Minimum optical phonon frequency of SiGeO4 (P2_1) as a function of biaxial strain in the (001) plane

Target: a minimum optical phonon frequency of 77.17 cm⁻¹ within 1.00 cm⁻¹ for SiGeO4 (P2_1). Variable: biaxial strain in the (001) plane. Calculations: PET-OMat-S, UPET 0.3.1. The admissible settings are -1.5, -1, -0.5 and 0 %, and no others.

Starting at 0 %: 56.52 cm⁻¹. The starting setting was at one end of the range, and it fell short. Hence only settings on the opposite side are left, and -0.5 % is tried next, giving 64.68 cm⁻¹. A straight line through the last two runs reaches the target at about -1.27 %. The nearest available setting is -1.5 %, which gives 77.34 cm⁻¹. 77.34 cm⁻¹ at -1.5 % is within the tolerance. Search finished after three runs.